This section determines which biaxial strain in the (001) plane brings the volume per atom of CdS (zinc blende) to 24.90 Å³ within 0.01 Å³, using r2SCAN+D3(BJ) in GPAW. Calculations are available only at -1.5, -1, -0.5 and 0 %.

Beginning at 0 %, the calculation returns 24.96 Å³.

So far the value is too high. It is known that stretching a crystal usually gives it more volume. The next run accordingly used -1 % and obtained 24.83 Å³.

From a linear estimate through the last two points, the target lies at about -0.46 %. The next run therefore uses -0.5 % and gives 24.90 Å³.

This lies within the tolerance, and the search ends after three runs.